**SrTiNbSnO6 (F-43m): matching a target strain normal to the plane by adjusting the biaxial strain in the (001) plane**

Using VASP with PBE, we search for the biaxial strain in the (001) plane at which SrTiNbSnO6 (F-43m) has a strain normal to the plane of 0.6 %, to within 0.1 %. Runs can be done at -1.5, -0.75, +0.75 and +1.5 %, but not at any setting in between or beyond.

At −1.5 %, the first result is 1.0 %.

Physics helps here: a crystal that is stretched in a plane usually gets thinner across it. As the current value is too high, we move to −0.75 %. The result is 0.5 %. This result is close enough, so no further runs are needed.